**Tuning the minimum direct gap of ZrO2 (fluorite) by pressure**

The aim was to find the pressure at which the minimum direct gap of ZrO2 (fluorite) came to 4.57 eV, within 0.02 eV. The runs used r2SCAN in the unnamed code. Only a fixed set of settings was available for the simulations: -2, -1, 0, 0.9, 2.1, 4.5, 9, 15, 22.5 and 30 GPa.

Starting at 0 GPa, the calculation returned 4.29 eV. The value was below the target, but one run gave no direction, so the next was made at −2 GPa, giving 4.26 eV. According to a linear estimate from the last two points, the target lay at about 18.67 GPa. The run at 15 GPa, the nearest setting, gave 4.49 eV. The last two runs, joined by a straight line, pointed to roughly 20.91 GPa. At 22.5 GPa, the closest setting on offer, the result was 4.58 eV. The run at 22.5 GPa gave 4.58 eV, close enough to 4.57 eV, and the search ended after four runs.